Searching among crystals of three elements for a chosen effective electron mass

The question is which of 12 crystals of three elements has an effective electron mass of 0.459 mₑ, to within 0.040 mₑ. Candidates are calculated one after the other with PBEsol in VASP.

Previous calculations have determined the band gap of all candidates. The table gives these results.

```
candidate	structure	band gap (eV)
ZrSnO3	cubic perovskite	1.7
AlIn4P5	R3m	0.9
Sc3NO3	R-3m	1.8
Na3BSe3	C2/c	2.0
HfTi3O8	C222	2.3
Ag2SO4	Fddd	1.1
HfTi2O6	P-3m1	1.5
ScGaN2	R3m	2.2
AlGaO3	R3c	3.9
YInN2	P2_1/m	0.7
Be7HgTe8	Pm	1.0
Al6AsP5	C222	1.3
```

Earlier results for crystals of three elements show that a larger band gap mostly goes with a larger effective electron mass. This trend guides the choice of candidates.

Na3BSe3 is calculated first. The result is 1.337 mₑ. The value exceeds the target, so the search moves to a smaller band gap. The next candidate, YInN2, has 0.7 eV. It yields 0.132 mₑ. A straight line through the last two results puts the target at a band gap of about 1.1 eV. Of the remaining candidates, Ag2SO4 comes nearest, with 1.1 eV. It gives 0.474 mₑ. With 0.474 mₑ, Ag2SO4 meets the target. The search ended after three runs.